I wanted to know at which share of Hg replaced by Zn the volume per atom of CdHg3S4 (P-43m) reaches 24.990 Å³, within 0.300 Å³. I answered this with calculations using PBE in GPAW. I can only run the calculation at the following settings: 0, 33.3, 66.7 and 100 %.

At 100 %, the first run gives 21.491 Å³.

At the extreme setting used first, the result was too low. I therefore turned to the remaining side and ran 33.3 %, which gives 24.860 Å³. That result lies close enough to the target of 24.990 Å³, and the search stops after two runs.